Searching over the isotropic strain for a target shortest interatomic distance in Zr (hcp)

The task is to find the isotropic strain at which Zr (hcp) has a shortest interatomic distance of 3.134 Å, within 0.006 Å. The calculations are carried out with PBEsol in the unnamed code. Calculations can only be run at the following settings: -3, -2.5, -2, -1.5, -1, -0.5, 0, +0.5, +1 and +3 %.

A first run at -2 % yields 3.090 Å. The current value is too low, and stretching the lattice lengthens the bonds. This points towards -0.5 %, where the result is 3.137 Å. This is within the tolerance, so the search stops here. An interpolation between the runs suggests that the value would be exactly 3.134 Å at roughly -0.596 %.